**Locating the strain along [001] under uniaxial stress at which AlInSbAs (Pmm2) reaches a target mean nearest-neighbour distance**

AlInSbAs (Pmm2): the strain along [001] under uniaxial stress is sought at which the mean nearest-neighbour distance equals 2.5949 Å within 0.0006 Å. Runs use SCAN in VASP 6.6.1. The available settings are limited to 0, +1.2, +2.4 and +3.6 %.

Starting at 0 %, the calculation gives 2.5826 Å. Current result: too low. Because stretching a crystal usually moves its atoms apart, the search moves to +1.2 %. Result: 2.5865 Å. A straight line through the last two runs reaches the target at about +3.8 %. The nearest available setting, +3.6 %, gives 2.5947 Å. This meets the target of 2.5949 Å within tolerance, so no further runs are needed.